### Finding a crystal with a chosen ionisation energy among films that contain germanium

The question: which of 12 films that contain germanium has an ionisation energy of 4.44 eV, within 0.10 eV? The ionisation energy is calculated with PBEsol in the unnamed code, one candidate at a time.

Earlier calculations give the band gap of each candidate. The table lists these values.

| candidate | crystal structure | film | band gap (eV) |
|---|---|---|---|
| Hg5Ge3Pb2S5(11-20) | – | 9 Å, Pb at the surface | 0.579 |
| SiGe2Sn(100) | Pmn2_1 | 6.2 Å, H-capped | 1.290 |
| GeO2(001) | P4_12_12 | 14.4 Å | 2.106 |
| GePb2C(11-20) | R3m | 4.0 Å | 0.482 |
| GeSn3C2(11-20) | P3m1 | 3.7 Å | 0.601 |
| GeSn2C(100) | Pmn2_1 | 7.8 Å | 0.310 |
| GeSn(11-20) | P3m1 | 4.3 Å, H-capped | 1.455 |
| Zn2GeSnAs4(100) | I-4 | 14.4 Å | 0.435 |
| Si2GeSn(11-20) | R3m | 6.1 Å, H-capped | 1.335 |
| ScGe2SbTe5(010) | Cm | 5.9 Å | 0.983 |
| LaTaSiGeO8(100) | I-4m2 | 6.9 Å | 3.041 |
| Ge3Sn(11-20) | P3m1 | 4.2 Å, H-capped | 2.481 |

For films that contain germanium, band gap and ionisation energy tend to rise together. A larger band gap mostly means a higher ionisation energy. This trend steers the search.

We calculate Si2GeSn(11-20) first. Its ionisation energy is 4.72 eV.

Too high. The next choice is ScGe2SbTe5(010), whose band gap is smaller, at 0.983 eV. Its result is 4.66 eV.

The last result is too high. So the next candidate has a smaller band gap: GeSn3C2(11-20), at 0.601 eV. It gives 4.82 eV.

GeSn3C2(11-20) did not behave as the rule of thumb predicts. Its result is further from the target. The band gap is only part of the picture. We are above the target. We pick a crystal with a smaller band gap. That is Zn2GeSnAs4(100), with 0.435 eV, and it gives 5.01 eV.

The rule of thumb does not hold for Zn2GeSnAs4(100). Its result moved away from the target. Clearly, the band gap is not the only factor. We are above the target. We pick a crystal with a smaller band gap. That is GeSn2C(100), with 0.310 eV, and it gives 4.47 eV.

The target was 4.44 eV. This crystal meets it, so the search stops here.